# Dependence of the lattice parameter a of GaMo3 (Pm-3n) on pressure

The aim is to find the pressure at which GaMo3 (Pm-3n) has a lattice parameter a of 4.8881 Å within 0.0020 Å, using PBEsol calculations in VASP 6.6.1. Runs are available only at 0, 1.5, 3 and 4.5 GPa.

The first run, at 0 GPa, gives 4.9116 Å. The current value is too high, and pressure usually shortens the lattice parameters. This points to 3 GPa as the next setting. It gives 4.8924 Å. Moving on in the same direction to 4.5 GPa gives 4.8832 Å. Neither 3 GPa nor 4.5 GPa gives a result within the tolerance, although the target of 4.8881 Å falls between them. These are neighbouring settings, so no other choice remains. The closest result is 4.8924 Å, for 3 GPa, and a straight line between the two points reaches the target at about 3.7 GPa.